# Target transverse speed of sound within crystals of three elements: candidate search

Which of 13 crystals of three elements has a transverse speed of sound of 2.436 km/s, within 0.090 km/s? Candidates are calculated one after another with PET-OMat-S in UPET. The candidates are listed with their known mean atomic mass.

| candidate | mean atomic mass (u) |
|---|---|
| NbCrMo (Imma) | 80.28 |
| Li2MgBi (P4/mmm) | 61.79 |
| Ti4Fe3Co (Im-3m) | 52.24 |
| YScN2 (P-3m1) | 40.47 |
| ZrTaC2 (P4/mmm) | 74.05 |
| La4BiSb3 (Pm-3m) | 141.24 |
| RuMoSi (P-62m) | 75.03 |
| Ga6SbAs5 (Cm) | 76.23 |
| LiSbTe2 (Imma) | 95.97 |
| Li4VO4 (I-4) | 15.86 |
| RbCdBr3 (cubic perovskite) | 87.52 |
| TaSN (P4/nmm) | 75.67 |
| CrCd2O4 (I4/mmm) | 48.69 |

The choice is guided by a trend seen in earlier results for crystals of three elements: as the mean atomic mass rises, the transverse speed of sound mostly falls.

1. The search starts with ZrTaC2, for which 4.274 km/s is obtained.
2. The result is too high. LiSbTe2, whose mean atomic mass is higher at 95.97 u, follows and gives 1.901 km/s.
3. A straight line through the last two points meets the target at a mean atomic mass of about 91.03 u. The nearest remaining crystal is RbCdBr3 (87.52 u), which gives 1.563 km/s.
4. Contrary to the rule of thumb, RbCdBr3 lies further from the target, which shows that the mean atomic mass alone does not decide. The search goes on. Since the value is too low, RuMoSi is calculated next for its lower mean atomic mass of 75.03 u. The result is 3.425 km/s.
5. From a straight line through the two latest results, a mean atomic mass of about 81.66 u is expected. Of the remaining crystals, NbCrMo (80.28 u) is nearest, giving 2.388 km/s.

This crystal is therefore the one that was sought, and the search ends.